The question here concerns ZnS (zinc blende): what strain along [111] under uniaxial stress brings its maximum zone-centre phonon frequency without LO shift to 289.8 cm⁻¹, give or take 0.4 cm⁻¹? Calculations with PBEsol, carried out in GPAW, provide the answer. In answering it, we can draw only on calculations at -2.4, -1.6, -0.8 and 0 %, the settings at which runs are possible.

A first calculation at 0 % returns 281.7 cm⁻¹. With the first setting at the end of the range giving a value that is too low, there is only one direction left in which to look. The search therefore continues with -1.6 %, which yields 287.5 cm⁻¹. A straight line through the last two runs reaches the target at about -2.23 %. The nearest available setting is -2.4 %, and there the result is 290.1 cm⁻¹. With this result inside the tolerance, the search stops, having taken three runs in total.